In this example we had 14 crystals that contain strontium and wanted to find one with a longitudinal speed of sound of 5.580 km/s, within 0.200 km/s. We calculated the longitudinal speed of sound with PBEsol in GPAW, one candidate at a time.

Earlier calculations had given us the volume per atom for each candidate. The table below lists them.

| candidate | structure | volume per atom (Å³) |
|---|---|---|
| Sr2AsBr | R-3m | 32.1 |
| Sr2YFeO6 | Fm-3m | 12.8 |
| Sr2HfSnO6 | C2/m | 13.4 |
| SrO | rock salt | 16.9 |
| SrAlGaSe4 | P4/nbm | 26.0 |
| SrMgTi2O6 | Fm-3m | 11.5 |
| SrTeO3 | P2_1/m | 16.1 |
| SrSi2 | P4_132 | 22.9 |
| SrCaO2 | R-3m | 15.2 |
| Sr2TiPbO6 | P4/mmm | 13.4 |
| SrGa2 | P6/mmm | 25.3 |
| Sr3SbN | Pm-3m | 27.2 |
| SrCaTi2O6 | Fm-3m | 11.6 |
| SrMgTe2 | P4/mmm | 31.7 |

Our choice was guided by earlier results for crystals that contain strontium. In those, a larger volume per atom had mostly come with a lower longitudinal speed of sound.

The first candidate was Sr2YFeO6, and its longitudinal speed of sound came out as 6.654 km/s. We were above the target. Following the rule of thumb, we tried SrO, whose volume per atom of 16.9 Å³ is larger. The result was 5.830 km/s. The result was above the target. We therefore picked SrSi2, with a larger volume per atom of 22.9 Å³, and got 5.450 km/s. This crystal met the target of 5.580 km/s within the tolerance, so we stopped.